Progress report: thickness of a film with (10-10) faces and the density of states near the Fermi level of MnSb (NiAs type)

I am looking for the thickness of a film with (10-10) faces at which the density of states near the Fermi level of MnSb (NiAs type) comes to 0.585 states/eV per atom (within 0.003 states/eV per atom), using PBEsol in Quantum ESPRESSO. My runs are restricted to 3.4, 6.9, 10.3 and 13.8 Å.

I started at 10.3 Å, which gives 0.591 states/eV per atom. The result lies above the target. To find out which way to go, I added a run at 3.4 Å, with a result of 0.443 states/eV per atom. Between 3.4 Å and 10.3 Å the value must pass the target, so I calculated at 6.9 Å next and got 0.584 states/eV per atom. That is close enough to the target of 0.585 states/eV per atom, and the search ends here.